Target for this series: a density of 4.55 g/cm³ for CaTe (rock salt), within 0.01 g/cm³, by adjusting the biaxial strain in the (001) plane. Calculations are done with PBE+D3(BJ) in VASP. No settings other than -1, 0, +1 and +2 % could be computed in this series.

A first calculation was made at 0 %. It gave 4.47 g/cm³. It is known that stretching a crystal usually lowers its density. As the present value is too low, the search moved to −1 %, which gave 4.55 g/cm³. This result falls within the accepted tolerance around the target of 4.55 g/cm³. No further setting was tested.